The task is to find the share of Ge replaced by Si that gives ZrGe2 (Cmcm) a lattice parameter b of 3.6604 Å, to within 0.0050 Å. The lattice parameter b is calculated with PBEsol in VASP. The settings open to calculation are 0, 25, 62.5, 75 and 100 %.

The search starts at 25 %, where the value is 3.7313 Å. The value exceeds the target. To learn the direction, we try 75 %, which gives 3.6829 Å. A linear estimate from the last two runs puts the target near 98 %. We run at 100 %, the closest available setting, and obtain 3.6618 Å. The result falls within the tolerance around the target. The search is complete after three runs.